Candidates from a set of 14 crystals that contain tin are calculated in turn, with HSE06 in VASP 6.6.1, until one has a band gap within 0.1 eV of 0.5 eV. All structures had been relaxed with PBEsol before these calculations.

The mean atomic mass of each candidate is already known and is listed below.

| candidate | mean atomic mass (u) |
|---|---|
| Ti2SnPbO6 (Fm-3m) | 52 |
| HfSn3O8 (P-42m) | 55 |
| CaMgZn2Sn2Se8 (C2) | 76 |
| Si4GeSn (Imm2) | 51 |
| CdSn4S5 (I4) | 75 |
| Si3Ge4Sn (P-43m) | 62 |
| Na2MoSnO6 (R-3) | 36 |
| Si3Sn (P-4m2) | 51 |
| Cs2GeSnCl6 (P4/mmm) | 67 |
| ZrHfSiSnO8 (Pmmm) | 45 |
| CsRbSnF6 (P3m1) | 50 |
| NaTiSnBiO6 (R3) | 49 |
| ZrTiSnPbO6 (Imm2) | 56 |
| Sn2TeSe (P4/mmm) | 111 |

The choice is guided by earlier results for crystals that contain tin. In these, a higher mean atomic mass mostly accompanies a smaller band gap.

Starting with Cs2GeSnCl6, the result is 0.7 eV.

To bring the value down, a candidate with a higher mean atomic mass is taken: CdSn4S5, at 75 u. The result is 0.5 eV.

This is the crystal sought. The search ends after two runs.